The aim is to find the strain along [010] under uniaxial stress at which ZnHgS2 (Cm) has a volume per atom of 22.28 Å³, within 0.02 Å³. Each run is a MACE-MPA-0+D3(BJ) calculation in MACE. A run can be set up at -3, -1.5, 0, +1.5 and +3 %, but not at any other setting.

The first setting is 0 %, and it gives 22.51 Å³. So far the result is too high. It is known that stretching a crystal usually gives it more volume. This points to -3 % as the next setting, which gives 22.28 Å³. This result is close enough to the target, so no further run is needed.